Calculations with PET-OMAD-S in UPET are made, candidate by candidate, to find which of 12 crystals that contain gallium reaches a bulk modulus of 129.43 GPa within 5.00 GPa. Listed below is the formation energy of every candidate, as known from earlier calculations.

| candidate | formation energy (eV/atom) |
|---|---|
| Ga2In5Sb7 (R3m) | -0.074 |
| AlGa2In2As5 (Imm2) | -0.273 |
| Ga2CuSiN4 (P-6m2) | -0.292 |
| Y2GaN3 (Cm) | -1.192 |
| YScGaN3 (P3m1) | -1.309 |
| Ga2CS (P3m1) | -0.063 |
| Al2GaBP2N2 (Pm) | -0.585 |
| Al3Ga2In3As8 (Pm) | -0.300 |
| GaIn4Sb3P2 (Cm) | -0.119 |
| TaNbGa6 (C2/m) | -0.291 |
| Ga3BiP2 (I-4m2) | -0.174 |
| GaAuPdSb (P3m1) | -0.290 |

Earlier results for crystals that contain gallium show that those with a higher formation energy mostly have a lower bulk modulus. For crystals that contain gallium, this is used to guide the choice.

For Ga3BiP2, the first candidate, a bulk modulus of 61.73 GPa is obtained.

As the last value lies below the target, Al2GaBP2N2, with a lower formation energy of -0.585 eV/atom, follows. It yields 137.98 GPa.

With the result too high, Ga2CuSiN4 is calculated next, as its formation energy of -0.292 eV/atom is higher. The value obtained is 208.27 GPa.

The value obtained for Ga2CuSiN4 moved in the wrong direction, so the formation energy alone does not decide the outcome. Further candidates are calculated. A higher formation energy is sought because the last value is too high. The candidate AlGa2In2As5 (-0.273 eV/atom) is taken and gives 59.68 GPa.

A lower formation energy is sought because the last value is too low. The candidate TaNbGa6 (-0.291 eV/atom) is taken and gives 128.05 GPa.

With 128.05 GPa, TaNbGa6 meets the target of 129.43 GPa after five runs.